We want the volume per atom of AlAs (zinc blende) at 22.6 Å³, within 0.1 Å³. Calculations with r2SCAN in GPAW 26.7.0 tell us which biaxial strain in the (001) plane achieves this. The answer has to come from a fixed set of settings, because runs are possible only at -4.5, -3, -1.5 and 0 %.

A first calculation at 0 % gives 22.9 Å³.
The last value is too high, and stretching a crystal usually gives it more volume. So we step to -3 %, where the calculation returns 22.2 Å³.
If we draw a straight line through the last two results, it hits the target near -1.3 %. At -1.5 %, the nearest setting, we obtain 22.6 Å³.
We are now within the tolerance, so no further run is needed. The search takes three runs in total.